Here the task is to pick, out of 13 crystals of space group Amm2, one whose bulk modulus is 71.40 GPa, within 9.00 GPa. Each candidate is run separately with MACE-MPA-0 in MACE 0.3.16.

For each candidate, the volume per atom is available from earlier calculations:

| candidate | volume per atom (Å³) |
|---|---|
| Hf3CoRu2As3 | 15.870 |
| RuW3Mo2 | 15.514 |
| Fe2Co2NiPt | 12.225 |
| BaNa3Sr2P3 | 26.588 |
| CaHfSi2 | 19.343 |
| Ta2Co11NiMo2 | 11.889 |
| Co2Cu3AgSn2 | 14.592 |
| Al4SbAs3 | 24.730 |
| TaMo2CN2 | 10.337 |
| NiPt5SiGe3 | 15.663 |
| PdWMoSi3 | 14.011 |
| MgHgO2 | 13.412 |
| Ta2VCN2 | 11.079 |

The choice is guided by a trend seen in earlier results for crystals of space group Amm2: a larger volume per atom mostly goes with a lower bulk modulus. Starting with Ta2VCN2, the result is 266.51 GPa. That is too high, so a crystal with a larger volume per atom comes next: Al4SbAs3, whose volume per atom is 24.730 Å³. It gives 71.00 GPa. With that, the search is over, since this crystal meets the target within tolerance.